Screening crystals that contain phosphorus for a wanted formation energy

Question: which of 13 crystals that contain phosphorus has a formation energy of −1.023 eV/atom, within 0.090 eV/atom? The formation energy is calculated for one candidate at a time, with PBE in SIESTA 5.4.2. Listed here: volume per atom for every candidate, taken from earlier calculations.

| candidate | volume per atom (Å³) |
|---|---|
| In8Sb3P5 (Pm) | 30.33 |
| TaNbP2O10 (Pm) | 13.41 |
| InB2PN2 (Cm) | 15.76 |
| SrLi2MgP2O8 (P-3) | 11.10 |
| Al3In3PN5 (P3m1) | 14.73 |
| AlGa2SbP2 (P3m1) | 24.02 |
| HfGaP2F (P-6m2) | 19.57 |
| NiP3 (Im-3) | 15.22 |
| Au4SnPbP4 (Amm2) | 21.48 |
| TaNb2VAs2P2 (Pmm2) | 16.36 |
| Li3PO4 (Pmn2_1) | 10.11 |
| Al5Sb2As2P (R3m) | 25.73 |
| Ta2NbCrP4 (Pmn2_1) | 15.21 |

Guide for the choice: in earlier results for crystals that contain phosphorus, volume per atom and formation energy mostly rise together.

Starting with AlGa2SbP2, the formation energy comes out at −0.337 eV/atom.

To bring the value down, HfGaP2F is chosen (volume per atom 19.57 Å³, smaller). Result: −1.037 eV/atom.

This crystal fits the target, and the search ends after two runs.